The question is at which strain along [001] under uniaxial stress the volume per atom of Ti5C2N3 (I4/mmm) reaches 9.52 Å³. A tolerance of 0.01 Å³ is allowed. Calculations with GFN1-xTB in tblite answer it. The search is limited to the settings -3, -1.5, 0, +1.5 and +3 %.

The search begins at 0 %. This gives 9.46 Å³. The value so far is too low. We know that stretching a crystal usually gives it more volume. The next setting is therefore +3 %. It gives 9.58 Å³. The linear estimate from the last two runs is about +1.5 %. We run the nearest setting, +1.5 %. The result is 9.52 Å³. This is close enough. The search is complete after three runs.